# Biaxial strain in the (111) plane needed to reach a target minimum direct gap in AlSb (zinc blende)

The task is to find the biaxial strain in the (111) plane at which AlSb (zinc blende) has a minimum direct gap of 0.88 eV, to within 0.03 eV. The calculations use PBEsol in VASP. For this question, results exist at 0, +1, +2 and +3 % only.

The search starts at +2 %, and the value there is 1.05 eV. Too high so far. A second point is needed to see the direction, and the run at +3 % gives 0.87 eV. Since this lies within the tolerance, the search is finished. Exactly 0.88 eV would lie at about +2.94 %, according to an interpolation between the runs.